Searching crystals of space group Fm-3m for a target band gap

Which of 11 crystals of space group Fm-3m has a band gap of 1.9 eV, within 0.1 eV? We calculate the band gap one candidate at a time with mBJ in VASP 6.6.1. Before these calculations, all structures were relaxed with r2SCAN.

The table below lists the mean atomic mass of each candidate, which is already known.

| candidate | mean atomic mass (u) |
|---|---|
| LiRePb2O6 | 70.4 |
| Cs3Sb | 130.1 |
| SrCaTi2O6 | 31.9 |
| Sr2HfSnO6 | 56.8 |
| Cs3Bi | 151.9 |
| Ba2InBiO6 | 69.4 |
| Li3As | 23.9 |
| Cs3As | 118.4 |
| Li2PtH6 | 23.9 |
| Ba2HfTiO6 | 59.7 |
| K2NaSbCl6 | 43.6 |

Past results for crystals of space group Fm-3m point the way: a higher mean atomic mass has mostly come with a smaller band gap, and the choice follows from that.

The first candidate is Sr2HfSnO6, and its band gap comes out as 5.7 eV.

The result is too high, so the next mean atomic mass should be higher. Cs3Bi has 151.9 u. It gives 1.1 eV.

Drawing a straight line through the last two points, the target should sit at a mean atomic mass near 135.4 u. The closest remaining candidate is Cs3Sb at 130.1 u, which gives 1.6 eV.

Following a straight line through the two latest results, we aim for a mean atomic mass of about 117.0 u. That points to Cs3As (118.4 u), which gives 1.4 eV.

The result for Cs3As moved away from the target, against the rule of thumb, so the mean atomic mass is clearly not all that counts. We carry on with the search. To raise the result, a candidate with a lower mean atomic mass was selected: LiRePb2O6, with 70.4 u. It gives 1.9 eV.

With that, the crystal we were after is found, after five runs.